One candidate at a time, PBEsol calculations in GPAW 26.7.0 give the Debye temperature of 10 crystals of space group P-4m2 that contain tellurium, with the aim of reaching 197.2 K within 1.0 K.

For each candidate, the mean nearest-neighbour distance is already known from earlier calculations and is given below.

```
candidate,mean nearest-neighbour distance (Å)
GaAgTe2,2.675
HgZnTe2,2.681
In3AgAs2Te2,2.674
Zn2TeS,2.425
In3AgP2Te2,2.623
In3AuP2Te2,2.615
Mg2ZnCdTe4,2.733
LiIn3P2Te2,2.612
MgZnTe2,2.676
In3AgSb2Te2,2.778
```

Since earlier results for crystals of space group P-4m2 that contain tellurium show that those with a larger mean nearest-neighbour distance mostly have a lower Debye temperature, the mean nearest-neighbour distance of each candidate offered a guide to where its Debye temperature would lie.

For the first candidate, HgZnTe2, the calculated Debye temperature is 171.2 K. The result is too low. Turning to a smaller mean nearest-neighbour distance, the next candidate is LiIn3P2Te2 (2.612 Å), which gives 196.7 K. The search ends here, as this crystal is the one that was looked for.